This search targets a transverse strain of 0.7 % (within 0.1 %) for InPS4 (I-4), varying the strain along [001] under uniaxial stress. All runs use PBEsol in GPAW 26.7.0. Runs can be performed at -3, -1.5, +1.5 and +3 %, but not at any intermediate setting.

Our first run is at +3 % and gives -1.3 %. The value we have is too low, and a crystal that is stretched in one direction usually shrinks across it. This places the next run at -1.5 %, which returns 0.7 %. The run at -1.5 % gives 0.7 % and meets the target, so the search ends after two runs.